Below, 9 crystals that contain rubidium are examined one at a time until one has a density within 0.100 g/cm³ of 5.180 g/cm³. Each density is calculated with PBE in VASP. The following table lists the known mean atomic mass of each candidate.

```
candidate         mean atomic mass (u)
RbCo3Ag (Pm-3m)                   74.0
RbTlS (P-6m2)                    107.3
RbPrSn (P1)                      115.0
RbAl2O3 (P6/mmm)                  31.2
RbP2 (fluorite)                   49.1
Rb2Sn (Pnnm)                      96.5
Rb5Na2S (P6/mmm)                  63.2
RbH3 (Amm2)                       22.1
Rb3N (P-6m2)                      67.6
```

Among crystals that contain rubidium, a higher mean atomic mass has mostly gone with a higher density in earlier results. We use this to pick the next candidate. First we calculate RbH3, which gives 2.181 g/cm³. Since the value falls short of the target, Rb2Sn was taken next because of its higher mean atomic mass of 96.5 u. The result is 2.682 g/cm³. Too low. Moving to a higher mean atomic mass, the search takes RbPrSn, at 115.0 u, which returns 5.142 g/cm³. That matches the target of 5.180 g/cm³, so this crystal is the one sought.